The question is at which pressure the minimum direct gap of RbYS2 (R-3m) reaches 2.78 eV, within 0.01 eV. Calculations with PBEsol in VASP answer it. Calculations are available only at 0, 0.5, 1 and 2 GPa, so the answer must be chosen from these settings.

The search begins at 0 GPa with a value of 2.83 eV. The value from the first run, made at a limiting setting, exceeds the target. The search therefore continues on the only side left, where 1 GPa gives 2.78 eV. The result is within the tolerance, which ends the search after two runs.